# Biaxial strain in the (0001) plane as a route to a target density in Si7SnC8 (P3m1)

Calculations with GFN1-xTB in tblite 0.8.0 are used to find at which biaxial strain in the (0001) plane the density of Si7SnC8 (P3m1) comes to 3.664 g/cm³, within 0.010 g/cm³. Runs could be performed at -1.6, -0.8, 0, +0.8 and +1.6 % and at no other settings.

To begin with, a run at 0 % gives 3.705 g/cm³. Here the value was too high, and stretching a crystal usually lowers its density. The next setting chosen on that basis was +0.8 %, giving 3.657 g/cm³. The result falls within the tolerance, which concluded the search.